The question is which biaxial strain in the (001) plane brings the minimum direct gap of Hf3PbO8 (Immm) to 2.128 eV, within 0.030 eV. Calculations with r2SCAN in the unnamed code answer it. The available settings are -3, -2, -1 and 0 %. No others can be run.

Starting at 0 % yields 1.939 eV.

The first setting lay at the edge of the range. The resulting value was too low. The search could only continue in one direction. It continued with -2 %. The value there is 2.309 eV.

The linear estimate from the last two runs is about -1.0 %. The closest setting on offer is -1 %. The result is 2.123 eV.

The value falls inside the tolerance. The search took three runs in all.